I wanted to find the share of Ga replaced by In at which Ga2O3 (R-3c) had a volume per atom of 9.7 Å³, to within 0.2 Å³, and ran PBEsol calculations in VASP to find it. Runs were possible at 0, 25, 50, 75 and 100 % and at no other settings.

At 100 %, the first result was 12.8 Å³. The result from the first run, made at an end setting, was too high. Because no setting existed past that end, the search could only continue in one direction, and 75 % gave 11.9 Å³. A linear estimate from the previous two points gave about 14 %. I ran the nearest available setting, 25 %, which gave 10.4 Å³. From a linear estimate based on the last two runs, the target lay at about 2 %. I used 0 %, the nearest setting available, and got 9.7 Å³. Since that was close enough to 9.7 Å³, no further runs were needed.